**Finding the strain along [1-100] under uniaxial stress that gives Si9Ge (R3m) the wanted volume per atom**

This page tracks a search: what strain along [1-100] under uniaxial stress brings the volume per atom of Si9Ge (R3m) to 20.384 Å³, to within 0.020 Å³? The calculations use Tersoff in LAMMPS. The workflow accepts only -2, -1, 0, +1 and +2 % as settings, so the answer has to come from this list.

Starting at 0 %, we obtain 20.275 Å³.

The current value is too low. Physics tells us that stretching a crystal usually gives it more volume. On that basis we pick +1 % next and get 20.374 Å³.

This meets the target of 20.384 Å³ within the tolerance, which ends the search after two runs.